Calculations with rev-vdW-DF2 in VASP search 12 crystals of three elements for a density of 9.659 g/cm³, within 0.200 g/cm³. One candidate is calculated at a time. The mean atomic mass of each candidate is already known. It is listed below.

```
candidate          mean atomic mass (u)
WMoTe4 (P3m1)                     131.7
GaBN2 (P-62m)                      27.1
ZrHfS4 (P-3m1)                     66.3
CdH2O2 (P-3m1)                     29.3
ScB3N4 (P-6m2)                     16.7
ReWS4 (Cm)                         83.0
NbI2Cl2 (Immm)                     83.5
PdReS4 (P2/m)                      70.1
Ga2Ge3Te6 (R3m)                   102.1
W4Te7Se (P3m1)                    142.3
Ge2Sb2Te5 (P-3m1)                 114.1
B5Sb3N8 (Pmm2)                     33.2
```

For crystals of three elements, earlier results link a higher mean atomic mass with a higher density in most cases. The choice of the next candidate followed this rule. The search begins with B5Sb3N8, which gives 4.175 g/cm³. This is too low. A crystal with a higher mean atomic mass is next. This is W4Te7Se, with a mean atomic mass of 142.3 u. It gives 9.524 g/cm³. The crystal meets the condition. The search took two runs.